The aim is to find which of 8 nitrogen-doped crystals has a substitution energy of 5.0 eV, within 0.3 eV. The substitution energy is calculated for one candidate at a time with PBE in Quantum ESPRESSO. The change in volume per atom of each candidate, known from earlier calculations, is listed in the following table.

| candidate | crystal structure | defect | change in volume (%) |
|---|---|---|---|
| Cd2SnO4 | Imma | N-doped, cell of 28 atoms | 0.254 |
| Mn3Cd2O8 | P6_3mc | N-doped, cell of 26 atoms | 0.162 |
| ZrC | rock salt | N-doped, cell of 32 atoms | -0.414 |
| Zr2Ge2PCl | P4mm | N-doped, cell of 24 atoms | -1.893 |
| ZrHfO4 | P-4m2 | N-doped, cell of 24 atoms | 0.723 |
| MoSi2C3 | P3m1 | N-doped, cell of 48 atoms | -0.355 |
| HfO2 | P2_1/c | N-doped, cell of 24 atoms | 0.717 |
| Y3C2I | P-3m1 | N-doped, cell of 24 atoms | -1.219 |

For nitrogen-doped crystals, a larger change in volume per atom has in earlier results usually been accompanied by a higher substitution energy. The next candidate was selected accordingly.

Starting with N-doped Mn3Cd2O8, the calculated value is 3.5 eV. Since the result is too low, N-doped HfO2 is chosen next for its larger change in volume per atom of 0.717 %. Its calculated value is 5.4 eV. The result lies above the target, so N-doped Cd2SnO4, whose change in volume per atom is smaller at 0.254 %, is calculated next. It yields 4.5 eV. The search ended without a result. On the evidence of the computed values and the rule that guided the selection, the sought crystal would have a change in volume per atom between 0.254 % and 0.717 %, but none of the remaining untried candidates falls within that range. The closest value obtained was that of N-doped HfO2, at 5.4 eV.